# Share of Se replaced by S as a control on the mean nearest-neighbour distance of WMoSe4 (single layer)

Using MACE-MPA-0 in MACE 0.3.16, we searched for the share of Se replaced by S giving a mean nearest-neighbour distance of 2.5425 Å for WMoSe4 (single layer), to within 0.0060 Å. The search was limited to the settings for which runs were possible, namely 0, 25, 50, 75 and 100 %.

We started at 25 %, which gave 2.4803 Å. The value was below the target, and the direction was not yet known, so we tried 75 % next. This gave 2.4351 Å. The previous step led away from the target, so 0 % came next. It gave 2.5411 Å. This met the target of 2.5425 Å within the tolerance after three runs in total.